The goal is a volume per atom of 14.761 Å³ for GaPt3 (Cu3Au type), within 0.010 Å³. We look for the strain along [001] under uniaxial stress that gives it. The runs use revTPSS in VASP. There are runs at 0, +1.5, +3 and +4.5 %. Those are the only settings we can use.

Start with +4.5 %. The value comes out at 14.924 Å³. Right now we are too high. From physics, stretching a crystal usually gives it more volume. So the next run should use +3 %. That run gives 14.842 Å³. A linear estimate from the last two points puts the target near +1.5 %. We run at +1.5 %, the closest available setting. That gives 14.766 Å³. That is close enough to the target. The search took three runs.

The table below lists every run described so far. They appear in the order in which they were done.

```
strain (%),volume per atom (Å³)
4.5,14.924
3,14.842
1.5,14.766
```